### The biaxial strain in the (0001) plane at which Ga4InSb4As (R3m) attains a prescribed in-plane stress

We search for the biaxial strain in the (0001) plane that gives Ga4InSb4As (R3m) an in-plane stress of −1.1 GPa within 0.2 GPa. The in-plane stress is calculated with PBEsol in VASP 6.6.1. Only the settings -2, -1, +1 and +2 % are available for calculation.

At +1 %, the first run yields 1.0 GPa.

The last result was too high. The relevant physical fact is that more stretching needs more tensile stress. Accordingly, −2 % was chosen next. This run gave −2.3 GPa.

Drawing a straight line through the last two runs gives about −0.9 %. At −1 %, the nearest available setting, the result is −1.1 GPa.

The target is met within the tolerance. The search ends with this run.